The aim is to find, among 11 crystals of space group F-43m, one with a band gap of 3.585 eV (tolerance 0.100 eV). Candidates are calculated one by one using WC in Quantum ESPRESSO. Earlier calculations give the following values of mean nearest-neighbour distance for the candidates:

| candidate | mean nearest-neighbour distance (Å) |
|---|---|
| CsTlSnCl6 | 2.70 |
| MgGa4CdO8 | 2.01 |
| LiMgAgSn | 2.89 |
| AlCoAgIr | 2.62 |
| MgAl4CdO8 | 1.95 |
| CuAgPdSb | 2.78 |
| MgSc4CdO8 | 2.08 |
| CuAgPdBi | 2.84 |
| AlCoNiIr | 2.51 |
| MgIn4CdO8 | 2.13 |
| ZnIn4CdO8 | 2.12 |

Earlier work on crystals of space group F-43m suggests that their mean nearest-neighbour distances and band gaps mostly move in opposite directions, a larger mean nearest-neighbour distance going with a smaller band gap. That guided the selection here.

1. Starting with LiMgAgSn, the calculated band gap is 0.000 eV.
2. Too low. Moving to a smaller mean nearest-neighbour distance, the search takes MgGa4CdO8, at 2.01 Å, which returns 2.226 eV.
3. The value is below the target, so MgAl4CdO8 is chosen for its smaller mean nearest-neighbour distance of 1.95 Å. Its result is 3.488 eV.

This crystal is therefore the one sought, and the search ends here.